This section searches 12 crystals of three elements for a crystal with a Young's modulus of 277.16 GPa, allowing a deviation of 10.00 GPa. Calculations with PET-OMAD-S in UPET are carried out for one candidate after another. Values of the volume per atom for the candidates are known from earlier calculations and are collected below.

| candidate | volume per atom (Å³) |
|---|---|
| VMo3N4 (P-6m2) | 9.505 |
| Zr2GaSb (Amm2) | 20.477 |
| AlW2N (P6_3/mmc) | 12.633 |
| Cu2AgRu (P3m1) | 13.339 |
| Si7SnC8 (Pm) | 10.988 |
| GaHgSe2 (R-3m) | 21.244 |
| MgAgSn (half-Heusler) | 22.299 |
| Cd5PbSe6 (P-3m1) | 23.267 |
| MgZn4Te5 (R3m) | 29.002 |
| GaB2Sb3 (P3m1) | 20.934 |
| GaBSb2 (P3m1) | 22.713 |
| NaLi7Se4 (P-43m) | 18.699 |

Among crystals of three elements, a larger volume per atom has mostly gone with a lower Young's modulus in earlier results, and the search makes use of this. Starting with VMo3N4, the search obtains a Young's modulus of 411.37 GPa. Because the last result is too high, the search moves to a crystal with a larger volume per atom, namely Cu2AgRu (13.339 Å³). The result is 140.92 GPa. The last two results, joined by a straight line, indicate a volume per atom of about 11.408 Å³. The next candidate is therefore Si7SnC8, whose volume per atom of 10.988 Å³ is closest, and the calculation gives 365.41 GPa. Drawing a straight line through the two most recent results points to a volume per atom near 11.912 Å³. Among the crystals left, AlW2N, at 12.633 Å³, is nearest, and its result is 252.81 GPa. The interval from 10.988 Å³ to 12.633 Å³ is where, according to the results and the guiding rule, the volume per atom of the wanted crystal should lie. None of the candidates not yet computed falls inside it, and the search therefore ended without a result. Its closest approach was AlW2N, at 252.81 GPa.